### Looking for a target Young's modulus among crystals that contain mercury

This search goes through 11 crystals that contain mercury to find one with a Young's modulus of 31 GPa, within 2 GPa. The Young's modulus is calculated for one candidate at a time, using SevenNet-0 in SevenNet. The table below lists the formation energy for each candidate, as found in earlier calculations.

| candidate | structure | formation energy (eV/atom) |
|---|---|---|
| Zn2Hg2Te3Se | Pmm2 | -0.3527 |
| MgHgO2 | R-3m | -1.5143 |
| NaAuHg | P-6m2 | -0.2555 |
| TaHgO3 | cubic perovskite | -1.9094 |
| Zr4Cu4HgGe | Cmmm | -0.3054 |
| Cd3Hg3Se2S4 | Cm | -0.3881 |
| Mg2Hg3SeS4 | R3m | -0.6048 |
| Hg5Te3Se2 | Cm | -0.1926 |
| Zn5HgSe2S4 | P3m1 | -0.6499 |
| Cd7HgS8 | Cm | -0.5743 |
| Zn6CdHgSe8 | Cm | -0.6275 |

In earlier results for crystals that contain mercury, the crystals with a lower Young's modulus were mostly the ones with a higher formation energy, so we use the formation energy to guide the search.

Our first calculation is for Mg2Hg3SeS4. The result is 36 GPa. To bring the value down, we choose a crystal with a higher formation energy, namely Cd3Hg3Se2S4 (-0.3881 eV/atom). The result is 35 GPa. Too high, so the next candidate should have a higher formation energy. We take Zr4Cu4HgGe (-0.3054 eV/atom) and get 80 GPa. The result for Zr4Cu4HgGe moved away from the target, against the rule of thumb, so the formation energy is not all that counts here. We carry on with the search. To bring the value down, we choose a crystal with a higher formation energy, namely Hg5Te3Se2 (-0.1926 eV/atom). The result is 22 GPa. Drawing a straight line through the last two points, the target should be near a formation energy of -0.2101 eV/atom. We take NaAuHg (-0.2555 eV/atom), the nearest one left, and get 31 GPa. This crystal meets the target of 31 GPa within the tolerance, and the search ends.